Adjusting share of Na replaced by K to reach a chosen volume per atom in NaF (rock salt)

Target: a volume per atom of 16.158 Å³ for NaF (rock salt), within 0.300 Å³. To get there, the share of Na replaced by K is changed and each run is calculated in VASP with PBEsol. Calculations are limited to 0, 25, 50, 75 and 100 %.

The first setting tried is 75 %, which gives 17.497 Å³. With the value above target, the next run goes to 50 % to see the trend. It gives 16.114 Å³. That is within the tolerance of the target, so the search stops here. Exactly 16.158 Å³ lies at about 50.8 % by interpolation between runs.